For ZrSn2S6 (sheet) we seek the share of S replaced by P that brings its distance to the site's neighbours to 2.6122 Å, allowing a tolerance of 0.0010 Å. The calculations are run with SevenNet-l3i5 in SevenNet 0.13.0. We are restricted to the settings 0, 5.56, 8.33 and 16.67 %, since runs are possible at these and at no others.

The first run, at 0 %, gives 2.5844 Å.

With the first run made at a limit of the range and its value too low, settings on only one side are left for consideration. 5.56 % is selected next. The result is 2.5920 Å.

The straight line through the last pair of points crosses the target at about 20.3 %, so the next run is at 16.67 %, the nearest setting. It yields 2.6126 Å.

This is within the tolerance, so the search stops here.

The runs described above are listed in the table below, in the order in which they were carried out.

```
share replaced (%)  mean distance to neighbours (Å)
0                                            2.5844
5.56                                         2.5920
16.67                                        2.6126
```